At which strain along [11-20] under uniaxial stress does the volume per atom of Mg2Cd4Te3Se3 (P3m1) reach 30.992 Å³, within 0.020 Å³? You answer this with MACE-MPA-0+D3(BJ) calculations in MACE. For this task, you pick your runs from -2.4, -1.6, -0.8 and 0 % and from nothing else.

The first run, at 0 %, gives 31.174 Å³. So far the result is too high. We know that stretching a crystal usually gives it more volume. This tells us which side to search, and the next run uses −1.6 %, which gives 31.024 Å³. The result approaches the target without reaching it, so −2.4 % comes next and gives 30.940 Å³. The target of 30.992 Å³ lies between the results for −2.4 % and −1.6 %, which are neighbours among the available settings. Neither result falls within the tolerance, so the search ends without a match. The closest is −1.6 % with 31.024 Å³, and linear interpolation puts the target at about −1.90 %.